Here's the question. At what pressure does the maximum zone-centre phonon frequency without LO shift of Si7Ge (Amm2) reach 525 cm⁻¹, within 2 cm⁻¹? We answer it with PET-OMAD-S calculations in UPET 0.3.1. Runs are possible at 0, 1.5, 3, 4.5 and 6 GPa. That's the full list.

First run: 6 GPa. Result: 532 cm⁻¹. Too high at the extreme setting. So we can drop that end and look only the other way. 4.5 GPa is next. The result is 524 cm⁻¹. That is inside the tolerance. We end the search after two runs.